Searching crystals of space group P4/mmm for a given bulk modulus

The task is to find, among 12 crystals of space group P4/mmm, one whose bulk modulus is 47 GPa to within 7 GPa. Each candidate is calculated separately with PBEsol in SIESTA 5.4.2.

For each candidate the mean nearest-neighbour distance is already known from earlier calculations:

<table>
<tr><th>candidate</th><th>mean nearest-neighbour distance (Å)</th></tr>
<tr><td>CaSnSe2</td><td>2.97</td></tr>
<tr><td>Pb2TeS</td><td>3.12</td></tr>
<tr><td>NiCu6Pt</td><td>2.50</td></tr>
<tr><td>ZrNbC2</td><td>2.27</td></tr>
<tr><td>Ca6SiGeO2</td><td>2.53</td></tr>
<tr><td>MgZnSe2</td><td>2.71</td></tr>
<tr><td>Pb2SeS</td><td>3.02</td></tr>
<tr><td>Ba3Hf2PbO9</td><td>2.26</td></tr>
<tr><td>BaNa2BrN</td><td>2.65</td></tr>
<tr><td>LaSc</td><td>3.37</td></tr>
<tr><td>Cs3RbIBrCl2</td><td>3.51</td></tr>
<tr><td>Zn2SeS</td><td>2.59</td></tr>
</table>

For crystals of space group P4/mmm, earlier results show that mean nearest-neighbour distance and bulk modulus mostly move in opposite directions: a larger mean nearest-neighbour distance usually means a lower bulk modulus. The choice follows from this.

The search starts with CaSnSe2, which gives 55 GPa. The result is above the target. We therefore turn to a crystal with a larger mean nearest-neighbour distance, namely Pb2SeS (3.02 Å), and obtain 56 GPa. The rule of thumb fails for Pb2SeS, whose result moved away from the target. So the mean nearest-neighbour distance is not the whole story. We continue the search. Since the value is too high, we choose Pb2TeS, whose mean nearest-neighbour distance is larger, at 3.12 Å. Its result is 49 GPa. This crystal meets the target of 47 GPa within the tolerance, so it is the one we wanted.